The question addressed here is at which biaxial strain in the (100) plane the volume per atom of NbCrMo2N4 (P2/m) comes to 9.72 Å³, allowing a deviation of 0.03 Å³. Calculations with MACE-MPA-0, run in MACE, are used to answer it. Runs can be carried out at -1.5, 0, +1.5 and +3 % and at no other settings.

At +1.5 %, the starting point, the calculation yields 10.03 Å³. The result up to here was too high. Given that stretching a crystal usually gives it more volume, the appropriate next setting was -1.5 %, and it gave 9.71 Å³.

The result falls within the tolerance around the target 9.72 Å³, which ended the search after two runs. Between the runs, exactly 9.72 Å³ would correspond to about -1.41 %, as estimated by interpolation.